I am looking for a crystal among 11 elemental crystals whose product of resistivity and mean free path is 25.72 ×10⁻¹⁶ Ω m², within 0.80 ×10⁻¹⁶ Ω m². Each candidate is calculated in turn with AM05 in VASP.

For each candidate, the table below lists the volume per atom from earlier calculations.

```
candidate,volume per atom (Å³)
Be (hcp),7.891
Tc (hcp),13.893
Al (fcc),16.081
K (fcc),74.201
W (bcc),15.435
Ba (bcc),60.819
Ir (fcc),13.982
Ti (bcc),16.549
Mg (hcp),22.565
Rb (bcc),91.159
Ru (hcp),13.229
```

For elemental crystals, earlier results suggest that a larger volume per atom mostly goes with a larger product of resistivity and mean free path, and the choice of candidates follows this. Starting with Ba, the product of resistivity and mean free path is 24.41 ×10⁻¹⁶ Ω m². That is too low, so the next candidate should have a larger volume per atom: K, with 74.201 Å³. It gives 22.46 ×10⁻¹⁶ Ω m². The result for K moved away from the target, against the rule of thumb, so volume per atom is not all that matters. The search continues. Since the value is too low, a larger volume per atom is needed. Rb has 91.159 Å³ and gives 25.83 ×10⁻¹⁶ Ω m². This is the crystal that was looked for, so the search ends here.